### Finding the strain along [100] under uniaxial stress that gives Si3Ge3Sn2 (Cm) a chosen transverse strain

The task: find the strain along [100] under uniaxial stress at which Si3Ge3Sn2 (Cm) has a transverse strain of −0.16 %, within 0.04 %. We calculate with PBEsol in VASP 6.6.1. Here the calculation accepts only a few settings, namely -2, -1, +1 and +2 %.

A first calculation at −1 % gives 0.19 %. So far the result is too high. We know that a crystal that is stretched in one direction usually shrinks across it. This points us to +1 %, and the run there gives −0.18 %. With this value inside the tolerance, the search is complete after two runs.